The question is at which share of P replaced by Sb the mean nearest-neighbour distance of LiZnP (half-Heusler) equals 2.484 Å, to within 0.010 Å. It is answered by PBEsol calculations carried out in SIESTA. Runs are available only at the following settings: 0, 25, 50, 75 and 100 %.

The first run is made at 50 % and gives 2.547 Å.

Result too high. To establish the direction, the next run is at 0 %: 2.462 Å.

Bracket: 0 % to 50 %. Next setting: 25 %. Result: 2.512 Å.

No available setting meets the tolerance. The target of 2.484 Å falls between the results for 0 % and 25 %, which are adjacent settings. Closest result: 2.462 Å, with 0 %. A straight line between the two results gives the target at approximately 11 %.

Each run described above appears below, ordered by time of execution.

```
share replaced (%),mean nearest-neighbour distance (Å)
50,2.547
0,2.462
25,2.512
```